The question here is which of 17 crystals of space group P1 has a band gap of 2.06 eV, within 0.20 eV. The band gap is calculated one candidate at a time with HSE06@PBE in GPAW. A separate method, PBEsol, was used to relax the crystal structures before these calculations were made. The following table gives the mean atomic mass of all candidates, which is known beforehand.

```
candidate	mean atomic mass (u)
Zn5TeSeS3	62.97
Al2GaInN4	36.82
Si2GeN4	26.40
GeSnBi2Te5	138.59
Mg4ZrSi2SnN8	29.71
Mg4ZnCdO6	30.92
Ga6Sb2As3P	76.47
AlGa10SbP12	50.74
Zn4AsPH2O10	29.41
Mg4Si3GeN8	22.89
AlGa2As2P	57.87
SiCO4	17.35
Zn4Cd8Te4Se3S5	86.18
K3Ba2NaSn2O8	48.77
AlGa3In8P12	63.60
Te2Se7	89.78
ZrHf2Si3O12	40.25
```

Among crystals of space group P1, the band gap has mostly been found to decrease as the mean atomic mass becomes higher in earlier results, so this helped decide which candidate to try next.

For the first candidate, Zn4AsPH2O10, the calculated band gap is 4.83 eV.

This is too high, so the next candidate has a higher mean atomic mass: AlGa3In8P12, with 63.60 u. It gives 1.68 eV.

A straight line through the two latest results points to a mean atomic mass near 59.48 u. The remaining candidate closest to this is AlGa2As2P (57.87 u). The calculation yields 2.04 eV.

The result is within the tolerance, which means this crystal is the answer, found after three runs.